Finding the pressure that gives Zn3Cd3SeS5 (Pmm2) a chosen lattice parameter a

At which pressure does the lattice parameter a of Zn3Cd3SeS5 (Pmm2) reach 3.66 Å, within 0.01 Å? This section answers the question with PET-MAD-S 1.6 calculations in UPET. Calculations are available at 0, 4, 8 and 12 GPa and at no other settings.

We start at 0 GPa. This gives 3.71 Å. At this point the value is too high. It is known that pressure usually shortens the lattice parameters, so the search moves to 4 GPa. The result there is 3.66 Å. This is within the tolerance, so the search ends after two runs.